Target density of MnSiN2 (Pna2_1): search over biaxial strain in the (010) plane

The biaxial strain in the (010) plane at which the density of MnSiN2 (Pna2_1) comes to 4.251 g/cm³, within 0.005 g/cm³, is sought. Calculations were performed with r2SCAN in VASP 6.6.1. No settings other than -1, -0.5, 0, +0.5 and +1 % were considered in the calculations.

First, a run at −1 % is performed, giving 4.353 g/cm³.

The next run used 0 %, which gave 4.302 g/cm³. This setting was chosen on the side indicated by physics, since stretching a crystal usually lowers its density and the preceding value was too high.

By a linear estimate from the last two runs, the target lies at about +1.00 %. The run is made at the nearest available setting, +1 %, and gives 4.252 g/cm³.

This value lies within the tolerance, so the search was concluded after three runs.